This page records a search among 11 crystals that contain magnesium for a band gap of 6.745 eV (tolerance 0.100 eV). Each candidate was calculated individually with LDA as implemented in VASP 6.6.1. Structural relaxation was carried out beforehand with HSE06, and the resulting structures were used without further change. Each candidate is listed below together with its known mean atomic mass.

```
candidate   structure  mean atomic mass (u)
MgPb2S3          Immm                 89.15
MgZnSe2         I-42d                 61.91
MgF2           rutile                 20.77
MgSn2S3          Immm                 59.65
MgTe        NiAs type                 75.95
Mg2ZnSe2S      Cmc2_1                 50.67
MgCu2GeSe4        I-4                 67.49
Mg2AlAgS4       I-42m                 38.96
Mg2CdSeS2      Cmc2_1                 50.69
Mg2GeO4         I-42d                 26.46
MgSnO3            R-3                 38.20
```

The selection is guided by earlier results for crystals that contain magnesium: in these, a higher mean atomic mass mostly goes with a smaller band gap.

1. The value obtained for Mg2CdSeS2, the starting candidate, is 2.123 eV.
2. The next candidate is MgF2, selected for its lower mean atomic mass of 20.77 u, since the previous value was too low. Its result is 6.725 eV.

The result falls within the tolerance, so this crystal is the one that was looked for, and the search ends after two runs.